# Target density for TaP (NiAs type): a search over pressure

I search for the pressure that brings the density of TaP (NiAs type) to 11.78 g/cm³ ± 0.01 g/cm³, calculating with MACE-MPA-0 in MACE 0.3.16. I can run calculations only at the following settings: 0, 2.5, 5 and 7.5 GPa.

Run one, at 0 GPa: 11.50 g/cm³. So far the result is too low. Because pressure raises the density, the next run used 2.5 GPa. It gives 11.61 g/cm³.

A linear estimate from the two latest runs gives about 6.4 GPa. The closest setting I can use is 7.5 GPa. It gives 11.79 g/cm³. That meets the target: at 7.5 GPa, the value is 11.79 g/cm³, after three runs.